The question is this. At which share of Cd replaced by Zn does the shear modulus of CdO (rock salt) reach 49 GPa, within 1 GPa? We answer it with calculations using PBE in the unnamed plane-wave code. The available settings are limited to 0, 25, 50, 75 and 100 %. Other settings cannot be computed.

At 100 %, the starting point, the value comes out as 61 GPa. The first setting tried was the outermost one available. The value it produced was too high. Only one direction is left open. The next run uses 75 % and returns 53 GPa. The change helped, yet the target is still ahead. The next run, at 25 %, yields 46 GPa. From the last two points, a straight line predicts the target at roughly 46 %. At 50 %, the nearest available setting, we get 49 GPa. At 50 % we obtain 49 GPa, and the target is met. In total the search took four runs.

For reference, all of these runs are collected in the table that follows. They appear in the order in which they were carried out.

| share replaced (%) | shear modulus (GPa) |
|---|---|
| 100 | 61 |
| 75 | 53 |
| 25 | 46 |
| 50 | 49 |